A crystal with a density of 4.791 g/cm³, within 0.100 g/cm³, was sought among 13 crystals of space group I-42m. The density was calculated for one candidate after another with PET-OMAD-S in UPET. The mean atomic mass is already known for every candidate and is listed below:

| candidate | mean atomic mass (u) |
|---|---|
| Si5GeC2 | 29.63 |
| TaW14Mo | 178.17 |
| AlIn3Sb4 | 107.31 |
| Li3SbTe4 | 81.62 |
| TlCd2AgSe4 | 106.62 |
| Cu2HgSnTe4 | 119.60 |
| In4AsPN2 | 74.15 |
| Al8Bi2SbAs5 | 70.64 |
| HfTi3O8 | 37.51 |
| In4BiP3 | 95.15 |
| Mg2AlCuSe4 | 56.88 |
| Mg2GaAgTe4 | 92.08 |
| Cu2HgCl4 | 67.07 |

In the search, use was made of earlier results for crystals of space group I-42m, which show that a higher density is mostly found together with a higher mean atomic mass. The first candidate taken was In4AsPN2, and its density came out as 5.976 g/cm³. Too high a result was obtained, and the next candidate, Mg2AlCuSe4, was picked for its lower mean atomic mass of 56.88 u. Its result is 3.999 g/cm³. By a linear estimate through the last two results, the target lies at a mean atomic mass of about 63.80 u. Among the remaining candidates, Cu2HgCl4 is closest, at 67.07 u, and gave 4.778 g/cm³. This lies within the tolerance, and the search was stopped after three runs, with this crystal as the result.